Among 8 crystals that contain nitrogen, the search is for a crystal with a shear modulus of 105.31 GPa, within 3.00 GPa, and the candidates are taken one by one and calculated with PET-OMat-S using UPET.

Earlier calculations have already provided the formation energy for every candidate, and these values are collected below.

<table>
<tr><th>candidate</th><th>structure</th><th>formation energy (eV/atom)</th></tr>
<tr><td>Nb5VN3</td><td>Cm</td><td>-0.88</td></tr>
<tr><td>Ti2N</td><td>P-31m</td><td>-1.33</td></tr>
<tr><td>YAlIn2N4</td><td>Cm</td><td>-0.64</td></tr>
<tr><td>HfTi3CN3</td><td>Amm2</td><td>-1.58</td></tr>
<tr><td>ZnBeGe2N4</td><td>I-4</td><td>-0.43</td></tr>
<tr><td>AlGa4B3As4N4</td><td>P3m1</td><td>-0.20</td></tr>
<tr><td>Cd3WN4</td><td>Pmn2_1</td><td>-0.02</td></tr>
<tr><td>B5P4N</td><td>Cm</td><td>-0.36</td></tr>
</table>

Earlier results for crystals that contain nitrogen show that those with a higher formation energy mostly have a lower shear modulus, and this trend guides the choice of candidates.

The search begins with AlGa4B3As4N4, whose shear modulus comes out as 74.64 GPa. Because the value is below the target, YAlIn2N4 is tried next, since its formation energy of -0.64 eV/atom is lower. It returns 52.10 GPa. This result for YAlIn2N4 departs from the expected trend and moves away from the target, a sign that other factors besides the formation energy play a part. The search is therefore continued. With the value too low, the next choice is Ti2N, which has a lower formation energy of -1.33 eV/atom and gives 103.56 GPa. This crystal is therefore the one that was sought, and the search ends here.